The question for AlInAs2 (R3m) is which biaxial strain in the (0001) plane puts its strain normal to the plane at -0.749 %, allowing 0.100 % either way. We find out with PBEsol calculations in VASP 6.6.1. Only the settings -2.4, -1.2, +1.2 and +2.4 % were available for the calculations.

At +2.4 %, the first calculation gives -1.347 %. The value so far is too low. Since a crystal that is stretched in a plane usually gets thinner across it, the next setting should lie on the side that corrects this, so we try +1.2 %, which gives -0.686 %. The result is within the tolerance, so the search is complete after two runs in total.